Mean nearest-neighbour distance of Ti2NbAl9 (C2/m) as a function of biaxial strain in the (001) plane

Runs with PBEsol in VASP 6.6.1 are used to find the biaxial strain in the (001) plane at which Ti2NbAl9 (C2/m) reaches a mean nearest-neighbour distance of 2.708 Å. A deviation of up to 0.001 Å is accepted. The runs are limited to 0, +1, +2 and +3 %.

The first run, at 0 %, gives 2.695 Å. So far the result is too low. Since stretching a crystal usually moves its atoms apart, the next run uses +1 %. The result is 2.701 Å. The last two runs, joined by a straight line, hit the target near +2.2 %. The closest available setting is +2 %, which gives 2.708 Å. This falls within the tolerance of the target value, 2.708 Å. The search ends after three runs.